### The band gap of crystals that contain aluminium and the search for a target value

We look among 12 crystals that contain aluminium for one with a band gap of 3.846 eV, within 0.200 eV. The band gap is calculated with r2SCAN+D3(BJ) in GPAW 26.7.0, one candidate after another. Before these calculations, the structures were relaxed with a different method, r2SCAN.

The mean atomic mass of each candidate is already known and is listed in the table below.

| candidate | mean atomic mass (u) |
|---|---|
| AlGa2As2P (Imm2) | 57.87 |
| Al4SbPN2 (Pm) | 36.08 |
| AlIn3SbP3 (Amm2) | 73.27 |
| Al2Cu (I4/mcm) | 39.17 |
| AlGa2In2As3P2 (Cm) | 68.28 |
| Al3GaSbAs3 (Amm2) | 62.15 |
| SrAl2Bi2 (P6_3/mmc) | 111.91 |
| AlSiCN (P3m1) | 20.27 |
| Al5Ga3N8 (Pm) | 28.51 |
| AlGa2SbAs2 (I-4m2) | 73.01 |
| AlSb (NiAs type) | 74.37 |
| AlAs (wurtzite) | 50.95 |

Among crystals that contain aluminium, a higher mean atomic mass mostly goes with a smaller band gap, as earlier results show. This tells us which candidates to try first.

The search opens with Al4SbPN2, which gives 0.000 eV. This is too low, so the next candidate should have a lower mean atomic mass. We take AlSiCN, with a mean atomic mass of 20.27 u, and obtain 3.916 eV. With this value inside the tolerance, the search is complete after two runs, and this crystal is the one sought.